Sequential PBE calculations in VASP are used to identify, among 12 crystals of space group Fddd, a crystal with an effective hole mass of 1.86 mₑ within 0.07 mₑ. Previously calculated band gaps for all candidates are as follows.

```
candidate   band gap (eV)
Rb2Pd3Se4            0.91
K2Na2GeSe4           1.45
K2AgSbS4             1.51
SrMn2O4              1.75
LiAuTe               1.25
CaMn2O4              1.56
K2Li2GeSe4           1.34
LiAuO                0.72
Na2PtO3              1.45
K2VAgS4              1.31
Rb2Pd3S4             1.25
Cs2MnSnTe4           0.58
```

Previous results for crystals of space group Fddd establish a tendency for the effective hole mass to be larger where the band gap is larger. The search makes use of this. The search starts with LiAuO: 0.36 mₑ. The value falls short of the target. LiAuTe, whose band gap is larger at 1.25 eV, is calculated next. It gives 0.58 mₑ. The result is too low. Next is a crystal with a larger band gap: SrMn2O4, with 1.75 eV. It gives 2.23 mₑ. Assuming a straight line through the last two results, the target lies at a band gap of about 1.64 eV. CaMn2O4 (1.56 eV) is closest and yields 1.87 mₑ. The crystal therefore matches the target of 1.86 mₑ within tolerance, after four runs.